## Matching a target maximum zone-centre phonon frequency without LO shift within a set of crystals that contain barium

The task is to identify, among 13 crystals that contain barium, a crystal whose maximum zone-centre phonon frequency without LO shift equals 482.45 cm⁻¹ within 20.00 cm⁻¹. Calculations are performed with PBE in VASP 6.6.1 for one candidate at a time.

For each candidate, the bulk modulus is already known from previous calculations, as the table shows.

\begin{tabular}{lr}
\hline
candidate & bulk modulus (GPa) \\
\hline
KBa4P3O (I4/mcm) & 30.6 \\
Ba2TiTaO6 (P4/mmm) & 163.1 \\
Ba2CaMoO6 (I4/m) & 110.0 \\
BaSnSO6 (F-43m) & 117.7 \\
Ba2NbAlO6 (P4/mmm) & 151.0 \\
Ba2ZnSeO6 (Fm-3m) & 115.2 \\
BaLi2 (P6/mmm) & 11.2 \\
BaYbPBr (R3m) & 31.1 \\
Ba2MgTeO6 (Fm-3m) & 112.5 \\
BaSrZr2O6 (Pmm2) & 141.6 \\
BaGaAgF6 (P312) & 49.6 \\
BaIn2SbP (P6\_3mc) & 37.1 \\
Ba2TaBiO6 (Fm-3m) & 126.9 \\
\hline
\end{tabular}

For crystals that contain barium, earlier results indicate that a higher bulk modulus mostly comes with a higher maximum zone-centre phonon frequency without LO shift, so the next candidate is picked accordingly.

We begin with Ba2ZnSeO6, and the calculation gives 580.96 cm⁻¹. The result is above the target, so we continue with Ba2MgTeO6, a candidate with a lower bulk modulus (112.5 GPa), and obtain 682.54 cm⁻¹. Contrary to the guiding rule, Ba2MgTeO6 moved the result away from the target, indicating that more than the bulk modulus is involved. We continue with the remaining candidates. To bring the value down toward the target, a crystal with a lower bulk modulus is chosen next: BaGaAgF6, at 49.6 GPa, which gives 488.55 cm⁻¹. The crystal therefore matches the target within the tolerance and is the one the search was looking for.